This search concerns In4Cu (C2/m): which pressure gives a lattice parameter b of 3.147 Å, within 0.006 Å? Each run is a PBEsol calculation in VASP 6.6.1. Only the settings 0, 1.5, 3 and 6 GPa are available, so the search is limited to these values.

First setting: 0 GPa. Result: 3.217 Å. The current value is too high. From physics, pressure usually shortens the lattice parameters. That points us to 3 GPa, and the run gives 3.151 Å. That result is close enough to the target of 3.147 Å, and we stop after two runs.